Finding the biaxial strain in the (11-20) plane that gives Ti5Al2C3 (R-3m) a chosen strain normal to the plane

The aim is to find the biaxial strain in the (11-20) plane at which the strain normal to the plane of Ti5Al2C3 (R-3m) reaches 0.45 %, within 0.08 %. Calculations with r2SCAN in the unnamed plane-wave code answer this. The calculations are available only at the following settings: -2, -1, +1 and +2 %.

Starting at +2 %, the calculation returns -0.73 %. The last result was too low. The correction follows from the fact that a crystal that is stretched in a plane usually gets thinner across it. The next run was made at +1 %. This gave -0.38 %. Drawing a straight line through the last two points places the target near -1.4 %. At -1 %, the nearest setting, the result is 0.42 %. The target was 0.45 %, and this result lies within the tolerance. The search therefore ends.

All runs are collected in the following table. They appear in the order in which they were carried out.

```
strain (%)  normal strain (%)
2                       -0.73
1                       -0.38
-1                       0.42
```